We seek the biaxial strain in the (010) plane at which SrCaTi2O6 (Cmcm) attains a band gap of 2.135 eV to within 0.009 eV, determining it through PBEsol calculations in VASP 6.6.1. Because runs can be performed only at -2.25, -1.5, -0.75 and 0 %, the discussion that follows is confined to these settings.

The search begins at 0 %, where the result is 2.079 eV.

A value that is too low at the very end of the range leaves only the settings on one side to be tried, and the search accordingly moved to −0.75 %, where the result was 2.132 eV. This value is within the tolerance of the target, so no further runs were needed, and the search was complete after two runs.